Wanted is the biaxial strain in the (010) plane at which the volume per atom of NbWMo2S8 (Pmm2) comes to 17.47 Å³, give or take 0.06 Å³. The answer comes from calculations with r2SCAN+D3(BJ) in VASP 6.6.1. Results can be obtained at -3, -2, -1 and 0 % only.

The search begins at 0 %, which gives 18.18 Å³. So far the value is too high. It is known that stretching a crystal usually gives it more volume. This points to -1 % as the next setting. The result is 17.88 Å³. Joined by a straight line, the last two runs reach the target at about -2.4 %. So the next run is at -2 %, the nearest setting available. It gives 17.58 Å³. The value moved the right way but is still short of the target. Going on to -3 % gives 17.28 Å³. Neither -3 % nor -2 % gives a result within the tolerance. They are neighbours, and 17.47 Å³ lies between their results. The nearest is -2 %, with 17.58 Å³. A straight line between the two reaches the target at about -2.4 %.